At which strain along [1-100] under uniaxial stress does GaAlP2 (P3m1) have a minimum direct gap of 2.385 eV? A deviation of up to 0.010 eV is accepted. The search uses HSE06+D4 calculations run in the unnamed plane-wave code. Each crystal structure was first relaxed with PBEsol. The present values were calculated afterwards. Runs are possible only at the following settings: -1, 0, +1 and +2 %.

The search starts at 0 %. The result is 2.483 eV. This is above the target. A second point is needed to see the trend. It is taken at +2 % and gives 2.264 eV. The last two results define a straight line. It meets the target near +0.9 %. The next run is at +1 %, the nearest available setting, and gives 2.379 eV. This lies within the tolerance. The search ends after three runs.